The search for a specified substitution energy among rhodium-doped crystals

We look among 10 rhodium-doped crystals for one with a substitution energy of 7.71 eV, within 0.40 eV. The candidates are calculated one after the other with r2SCAN, using VASP. Previous calculations provide the distance to the site's neighbours of each candidate, and the table below gathers them together.

```
candidate	crystal structure	defect	mean distance to neighbours (Å)
FeCo2Si	Heusler	Rh-doped, cell of 32 atoms	2.4884
SiC	P6_3mc	Rh-doped, cell of 32 atoms	2.0076
Si2N2O	Cmc2_1	Rh-doped, cell of 30 atoms	1.9358
ZrO2	P2_1/c	Rh-doped, cell of 24 atoms	2.1599
ZnS	P6_3mc	Rh-doped, cell of 36 atoms	2.3798
ZnO	wurtzite	Rh-doped, cell of 36 atoms	2.1363
CoSi2	fluorite	Rh-doped, cell of 24 atoms	2.3326
Cu2ZnSnS4	I-4	Rh-doped, cell of 32 atoms	2.2971
TiN	rock salt	Rh-doped, cell of 32 atoms	2.1620
HfO2	P4_2/nmc	Rh-doped, cell of 24 atoms	1.9870
```

Within rhodium-doped crystals, earlier calculations suggest that a larger distance to the site's neighbours usually comes with a lower substitution energy. That tendency guides which candidate is tried next.

1. For the first candidate, Rh-doped TiN, the substitution energy comes out at 5.88 eV.
2. Since the value falls short of the target, the next candidate should have a smaller distance to the site's neighbours. This is Rh-doped ZnO, at 2.1363 Å, which yields 3.91 eV.
3. Contrary to the rule of thumb, Rh-doped ZnO takes us further from the target. Clearly distance to the site's neighbours is not the only factor, and we continue. Since the value falls short of the target, the next candidate should have a smaller distance to the site's neighbours. This is Rh-doped Si2N2O, at 1.9358 Å, which yields 7.91 eV.

The result fits the target, so this is the crystal in question. In all, three runs were made.